### Tuning the volume per atom of AlP (zinc blende) by biaxial strain in the (001) plane

For AlP (zinc blende), the volume per atom should reach 21.25 Å³, give or take 0.03 Å³. The setting varied is the biaxial strain in the (001) plane, and each run uses PBE in GPAW 26.7.0. Runs are available only at the following settings: -1.6, -0.8, 0, +0.8 and +1.6 %.

A first run at 0 % yields 20.93 Å³.

So far the result is too low. It is known that stretching a crystal usually gives it more volume, which points the search toward +0.8 %. That run gives 21.10 Å³.

The last two runs, joined by a straight line, give an estimate of about +1.51 %. The next run therefore goes to +1.6 %, the nearest available setting, giving 21.26 Å³.

That is within the tolerance of the target, so the search ends after three runs in total.